Question: which of 8 crystals of space group R3m has a volume per atom of 35.7 Å³, within 0.9 Å³? The volume per atom is calculated with SevenNet-0 in SevenNet 0.13.0, one candidate at a time.

Known beforehand: the mean atomic mass of every candidate.

| candidate | mean atomic mass (u) |
|---|---|
| Si2GeC | 35.2 |
| GaInBi2 | 150.6 |
| VWCN | 65.2 |
| GaIn4Sb2P3 | 86.5 |
| MgSnAs2 | 73.2 |
| In2SbP | 95.6 |
| Mg2Cu3O5 | 31.9 |
| Hf2GeN4 | 69.4 |

For crystals of space group R3m, a higher mean atomic mass mostly goes with a larger volume per atom. We use this to pick the next candidate. For Si2GeC, the first candidate, the calculation gives 14.8 Å³. The result is below the target. So the next pick is In2SbP, with a higher mean atomic mass of 95.6 u. It gives 31.4 Å³. The value falls short. The choice moves to a higher mean atomic mass: GaInBi2, at 150.6 u. It gives 36.9 Å³. After three runs, no crystal was found. The wanted crystal should have a mean atomic mass from 95.6 u to 150.6 u. This follows from the results and from the rule that guided the search. None of the remaining candidates falls in that window. The nearest value came from GaInBi2: 36.9 Å³.